Screening crystals that contain cobalt for their elastic constant C44

This section describes a search among 16 crystals that contain cobalt for an elastic constant C44 of 37.65 GPa, allowing 4.00 GPa. Candidates are calculated one at a time with PET-OMat-S in UPET 0.3.1. For each candidate, the volume per atom is already known from earlier calculations, and we list it below.

\begin{tabular}{lr}
\hline
candidate & volume per atom (Å³) \\
\hline
CoNi3SiGe (P3m1) & 11.300 \\
CoCu2Pt (P4mm) & 12.669 \\
Al6CoNiCu2 (P3m1) & 14.241 \\
FeCo3Ni (R3m) & 10.996 \\
MnCoB2 (I-4m2) & 8.027 \\
CoNi2Cu (P4mm) & 11.029 \\
Co2BiP (P-6m2) & 15.595 \\
CoNiGe4 (R-3m) & 15.266 \\
ZrCo6Ge5Sn (P-6m2) & 13.766 \\
TiAl2Co3 (P-3m1) & 12.078 \\
CoNiMo2 (P4/mmm) & 13.260 \\
Mn4CoNi2Pt (P4mm) & 12.864 \\
Ta2NbCo9 (P-3m1) & 12.038 \\
CoGe (P2\_13) & 12.491 \\
CoNiPdIrSi8 (R3m) & 14.431 \\
CoAg2Sb (Heusler) & 18.336 \\
\hline
\end{tabular}

Among crystals that contain cobalt, a larger volume per atom mostly goes with a lower elastic constant C44, as earlier results show. This tells us which candidates to try first.

Starting with ZrCo6Ge5Sn, we obtain an elastic constant C44 of 64.35 GPa. We are above the target, so a crystal with a larger volume per atom comes next. For CoNiGe4, with 15.266 Å³, the value is 37.41 GPa. This is close enough to the target of 37.65 GPa, so this is the crystal we set out to find.